## Screening crystals of space group R3 for a particular band gap

Here, 14 crystals of space group R3 are candidates for a band gap of 0.7 eV, with a tolerance of 0.1 eV. Their band gaps are calculated singly with LDA, run in VASP 6.6.1, until one fits.

For each candidate, the formation energy is already known from previous calculations:

| candidate | formation energy (eV/atom) |
|---|---|
| AlIn3O6 | -2.280 |
| AgAu3Sn4 | -0.124 |
| Fe4Si3C | -0.326 |
| Al3GaSe6 | -0.727 |
| AsPI6 | -0.519 |
| TiMn2SnO6 | -2.156 |
| ScIn3O6 | -2.414 |
| YSc3O6 | -3.935 |
| GaIn2BiO6 | -1.871 |
| Li2TaSbO6 | -2.559 |
| MgZnGe2O6 | -2.264 |
| Zn4CdGeO6 | -1.576 |
| ScFe2BiO6 | -2.067 |
| Ga3InO6 | -2.146 |

In crystals of space group R3, as earlier calculations show, a higher formation energy mostly coincides with a smaller band gap. The search takes this tendency as its guide. For MgZnGe2O6, the first crystal examined, the result is 3.2 eV. With the value above the target, Fe4Si3C is chosen for its higher formation energy of -0.326 eV/atom. Its result is 0.0 eV. A linear estimate from the last two results gives a formation energy of about -0.750 eV/atom. Al3GaSe6 is nearest among those left. Its formation energy is -0.727 eV/atom, and it gives 0.7 eV. This crystal is therefore the one sought, and the search ends here.